This entry seeks the biaxial strain in the (001) plane at which Ca6GeSnO2 (P4/mmm) has a density of 3.610 g/cm³. A deviation of 0.010 g/cm³ is accepted. The runs use LDA in CP2K. Each run must use one of the settings -1.2, 0, +1.2 and +2.4 %.

The first run, at 0 %, gives 3.740 g/cm³. The value so far is too high. It is known that stretching a crystal usually lowers its density. The next setting is chosen on the side this points to. That setting is +1.2 %. It gives 3.671 g/cm³. A straight line through the two latest points reaches the target at roughly +2.3 %. The setting +2.4 % comes closest. The run there gives 3.603 g/cm³. This value counts as a match for the target of 3.610 g/cm³. The search ends here.